We ask at which share of Ba replaced by Sr the lattice parameter a of BaO (rock salt) reaches 5.2072 Å, within 0.0200 Å, and answer with MACE-MPA-0 calculations in MACE. Runs are available at 0, 25, 50, 75 and 100 % and at no other setting, so the answer must be one of these.

At 50 %, our first run yields 5.4136 Å. Too high. With only one run we lack a direction, so we calculate at 75 % and find 5.3119 Å. We are moving toward the target, but too slowly. A run further on, at 100 %, gives 5.1977 Å. We are now within the tolerance, so no further run is needed. The search takes three runs in total. If we interpolate between the runs, exactly 5.2072 Å lies at about 97.9 %.